Among 10 crystals that contain tin, we looked for one with an effective electron mass of 0.18 mₑ, allowing 0.01 mₑ, and evaluated the candidates one by one with revPBE in GPAW. The crystal structures had been relaxed beforehand with PBEsol.

Earlier calculations give the band gap of each candidate, listed below.

```
candidate   structure  band gap (eV)
TiSnPb2O6        I4mm            2.5
Ca2ZrSnO6        Pmm2            2.6
Ge2SnC3            Cc            1.4
SiSn3O8           R-3            1.4
SiSnC2           P3m1            1.7
SiGe3Sn2N8         Pm            1.5
SnO2           P3_221            1.9
ZrSnPb2O6        Pmm2            2.3
SiSn3O8          Immm            1.6
Si5Sn3          P-43m            0.6
```

The choice is guided by earlier results for crystals that contain tin, in which a larger band gap mostly came with a larger effective electron mass.

Starting with SnO2, we obtain 0.40 mₑ. The result exceeds the target, so the next choice was Si5Sn3, with its smaller band gap of 0.6 eV. It gives 0.18 mₑ. This lies within the tolerance around the target of 0.18 mₑ, so this crystal is the one sought, found after two runs.